**Which pressure gives MgZn2Cd2S5 (R3m) the wanted volume per atom**

At which pressure does MgZn2Cd2S5 (R3m) reach a volume per atom of 23.06 Å³, to within 0.10 Å³? This is settled by PET-OMat-S calculations run in UPET 0.3.1. Only 0, 2, 4 and 6 GPa are available as settings for the runs.

Starting point 6 GPa yields 21.20 Å³. Result too low at this point. It is known that pressure lowers the volume per atom. Following that, 4 GPa was tried and gave 21.74 Å³. The target should fall at about -0.9 GPa, going by a straight line through the last two runs. 0 GPa is the nearest available choice and gives 23.10 Å³. That is within tolerance, so the search stops here.